To identify which of 11 crystals that contain silicon reaches a shear modulus of 23.41 GPa, within 5.00 GPa, the candidates are calculated in turn with rigid-ion Morse in LAMMPS. Values of the mean nearest-neighbour distance, obtained in earlier calculations, are given for each candidate in the following table.

\begin{tabular}{lrr}
\hline
candidate & structure & mean nearest-neighbour distance (Å) \\
\hline
TiSiO4 & I-4 & 1.64 \\
Si3SnO8 & C2 & 1.62 \\
MgZnSi2GeO8 & Cm & 1.71 \\
SnSiO4 & Fmmm & 1.71 \\
TiSiSn2O8 & P-1 & 1.90 \\
ZrSi2GeO8 & C2/m & 1.82 \\
SiGe2SnO8 & Immm & 1.87 \\
TiSiO4 & P-42\_1m & 1.86 \\
SiSn3O8 & P2/m & 1.94 \\
Zn4SiGe3O12 & R3 & 1.86 \\
Zr2TiSiO8 & Cmm2 & 1.92 \\
\hline
\end{tabular}

Earlier results for crystals that contain silicon indicate that a larger mean nearest-neighbour distance mostly comes with a higher shear modulus, and the candidates are chosen with this in mind.

For TiSiO4 (I-4), taken first, the shear modulus is found to be 34.39 GPa. This is too high, so a crystal with a smaller mean nearest-neighbour distance is taken next: Si3SnO8, with 1.62 Å. It gives 21.68 GPa. The crystal sought is thus found after two runs.